The aim is to find the strain along [001] under uniaxial stress at which ZrHf3O8 (P-42m) has a density of 9.529 g/cm³, to within 0.010 g/cm³. Calculations were performed with PBEsol using VASP. The search is restricted to the computed settings, namely -2, -1, 0, +1 and +2 %.

Starting at 0 %, the value obtained is 9.610 g/cm³.

As stretching a crystal usually lowers its density, and the value obtained so far was too high, the search continued with +2 %. The result was 9.461 g/cm³.

On a straight line through the last two results, the target lies at approximately +1.1 %. At +1 %, the closest available setting, the value is 9.535 g/cm³.

With this result the target of 9.529 g/cm³ is met within the tolerance, and the search ends.